Selecting a crystal from crystals that contain indium by its effective electron mass

Here 10 crystals that contain indium are screened for an effective electron mass of 0.723 mₑ, within 0.020 mₑ. The effective electron mass of each candidate is computed separately with LDA in CP2K. For each candidate, the band gap is available from earlier calculations. The table that follows gives these values.

```
candidate   structure  band gap (eV)
InB7N8           Cmm2            2.4
AlInB2N4           Cm            1.0
Al4GaInP6        P3m1            1.0
YInCu2O4         C2/m            1.2
Al2InSb2As         Cm            0.7
GaIn3Cu4O8       C2/m            0.3
AlGaInAs3          Cm            0.5
Al3Ga2InP6       P31m            1.4
Ga2InN3      P6_3/mcm            0.8
Ga3InP4           R3m            0.9
```

For crystals that contain indium, earlier results link band gap and effective electron mass. Those with a larger band gap mostly have a larger effective electron mass. This relation guides the choice.

The first candidate is YInCu2O4. Its effective electron mass comes out as 0.519 mₑ.

Since the result is too low, Al3Ga2InP6 is chosen next for its larger band gap of 1.4 eV. It yields 0.298 mₑ.

Contrary to expectation, Al3Ga2InP6 lies further from the target. This shows that the band gap alone does not decide the outcome. Being below the target, this calls for a candidate with a larger band gap. InB7N8, at 2.4 eV, gives 0.722 mₑ.

The target was 0.723 mₑ, and this result lies within the tolerance. This crystal is therefore the one that was sought.